**Screening crystals with the zinc-blende structure for a given maximum zone-centre phonon frequency without LO shift**

Among 9 crystals with the zinc-blende structure, which has a maximum zone-centre phonon frequency without LO shift of 195 cm⁻¹, within 10 cm⁻¹? To find out, we calculated the maximum zone-centre phonon frequency without LO shift of one candidate at a time with optB88-vdW in CP2K. From earlier calculations, the mean nearest-neighbour distance of each candidate is known. We list these values here.

```
candidate	mean nearest-neighbour distance (Å)
GaAs	2.502
TiN	1.990
InAs	2.691
GaP	2.391
TaN	2.053
AlAs	2.481
BAs	2.092
SiGe	2.433
ZnSe	2.492
```

The choice is guided by earlier results for crystals with the zinc-blende structure: those with a larger mean nearest-neighbour distance mostly have a lower maximum zone-centre phonon frequency without LO shift.

We started with TaN, which gives 362 cm⁻¹. This is too high, so the next candidate should have a larger mean nearest-neighbour distance. We chose GaP, with a mean nearest-neighbour distance of 2.391 Å, which gives 343 cm⁻¹. This is above the target, so we turned to InAs, whose mean nearest-neighbour distance of 2.691 Å is larger. Its result is 201 cm⁻¹. This crystal is the one we were looking for, and the search ends here.